This section follows a search for the biaxial strain in the (001) plane at which the mean nearest-neighbour distance of HfNiGe (half-Heusler) equals 2.4968 Å within 0.0020 Å, using r2SCAN in GPAW 26.7.0. It is worth keeping in mind that the runs are limited to a fixed set of settings, namely -3.6, -2.4, -1.2 and 0 %.

A first calculation at 0 % yields 2.5204 Å. As stretching a crystal usually moves its atoms apart, and the present value is too high, the search moves towards −1.2 %. With this setting we obtain 2.5080 Å. From a straight line through the two latest points, the target should lie near −2.3 %. The closest setting available, −2.4 %, yields 2.4964 Å. The result therefore meets the target of 2.4968 Å within the tolerance, and we end the search.